This study searches among 13 crystals of space group R3m for one with a volume per atom of 20.009 Å³, to within 0.700 Å³, calculating candidates one by one with PET-OMat-S in UPET. The table below gives the known mean atomic mass of every candidate.

| candidate | mean atomic mass (u) |
|---|---|
| Cd7Te5Se2 | 113.1 |
| ZnAlInO4 | 38.7 |
| NbSiCN | 36.8 |
| Mg5Zn3Se7S | 56.4 |
| CoNi2Pd | 70.7 |
| Ti3Ru7W3 | 107.9 |
| BaTiO3 | 46.6 |
| TiNb3C2N2 | 47.3 |
| SrZnGaPt | 104.5 |
| MgZn3SeS3 | 49.4 |
| Si4GeSn5 | 77.9 |
| Al3B2As5 | 47.7 |
| Ge5Sn2Pb | 101.0 |

Previous work on crystals of space group R3m indicates that a higher mean atomic mass usually accompanies a larger volume per atom. This relation helps decide which candidate to try next.

For MgZn3SeS3, the first candidate, the result is 21.767 Å³.

The value is above the target. The next candidate therefore has a lower mean atomic mass: BaTiO3, at 46.6 u, gives 13.569 Å³.

The value is below the target. The next candidate therefore has a higher mean atomic mass: Al3B2As5, at 47.7 u, gives 19.654 Å³.

The result falls within the tolerance, so this crystal is the one sought, found after three runs.